Picking from crystals of three elements a crystal with the right maximum zone-centre phonon frequency without LO shift

I looked for one of 9 crystals of three elements with a maximum zone-centre phonon frequency without LO shift of 299.8 cm⁻¹ within 7.0 cm⁻¹, calculating the candidates one by one with r2SCAN in GPAW.

For guidance, the table below gives the known mean atomic mass of each candidate.

| candidate | structure | mean atomic mass (u) |
|---|---|---|
| LiZn2Ir | Heusler | 82.5 |
| CsNa2P | Heusler | 52.5 |
| Si2GeC | P3m1 | 35.2 |
| In4As3P | P-43m | 89.4 |
| FeCo2Ge | Heusler | 61.6 |
| LiMgSb | half-Heusler | 51.0 |
| Li2GaRh | F-43m | 46.6 |
| LiGaPd2 | Heusler | 72.4 |
| Cd2HgS3 | I-4m2 | 86.9 |

Within crystals of three elements, earlier results point to a lower maximum zone-centre phonon frequency without LO shift for those with a higher mean atomic mass in most cases, so I used that as a guide.

The search began with LiZn2Ir, giving 384.2 cm⁻¹. Being above the target, this pointed towards a higher mean atomic mass, so I took In4As3P next, with a mean atomic mass of 89.4 u, and got 299.2 cm⁻¹. So this is the crystal in question, and the search ended after two runs.